Using SIESTA 5.4.2 with PBEsol, a series of runs for In3Cu4Sn (Pmm2) was made to locate the strain along [100] under uniaxial stress that gives a volume per atom of 17.524 Å³ to within 0.010 Å³. Runs are restricted to -2, -1, 0, +1 and +2 %.

At +2 %, the initial value is 17.751 Å³. Given that stretching a crystal usually gives it more volume, and that the value so far is too high, the next setting is 0 %. It gives 17.620 Å³. Joining the last two runs by a straight line gives an estimate of about -1.5 %, and the closest setting that can be used, -1 %, gives 17.553 Å³. A further step in the same direction, to -2 %, gives 17.486 Å³. Between the adjacent settings -2 % and -1 % the results enclose 17.524 Å³ without either lying within the tolerance. A linear estimate between them gives about -1.4 %. The closest of the computed results is 17.553 Å³, obtained for -1 %.